Goal: find which of 12 crystals that contain phosphorus has a bulk modulus of 35.80 GPa, within 5.00 GPa. We calculate the bulk modulus one candidate at a time with PET-OMat-S in UPET. For a start, here is the formation energy of each candidate from earlier calculations.

| candidate | structure | formation energy (eV/atom) |
|---|---|---|
| Al3GaIn2P6 | Cm | −0.4390 |
| Ta4PC3 | Pm-3m | −0.3035 |
| Al2Ga6PN7 | Cm | −0.6092 |
| AlInP2 | R3m | −0.4038 |
| Al6Sb4AsP | Pm | −0.2420 |
| In4SbAsP2 | I-42m | −0.1748 |
| Zr2PN | R-3m | −1.4785 |
| Al4Bi2SbP | Pmm2 | −0.0745 |
| Ga4SbP3 | P6_3mc | −0.3061 |
| Nb4AsP3 | C2 | −0.8952 |
| MnCdPI | P3m1 | −0.0795 |
| AlGa2In3As3P3 | P31m | −0.2736 |

The choice is guided by earlier results for crystals that contain phosphorus, where a higher formation energy mostly came with a lower bulk modulus.

The first run is AlInP2, giving 69.20 GPa. The last result is above the target, so the search moves to a higher formation energy. Al6Sb4AsP, with −0.2420 eV/atom, gives 55.17 GPa. Too high, so we chose In4SbAsP2, with a higher formation energy of −0.1748 eV/atom. It gives 48.30 GPa. Since the value exceeds the target, the next candidate is MnCdPI, whose formation energy is higher at −0.0795 eV/atom. Its result is 39.28 GPa. That matches 35.80 GPa within the tolerance, so this is our crystal.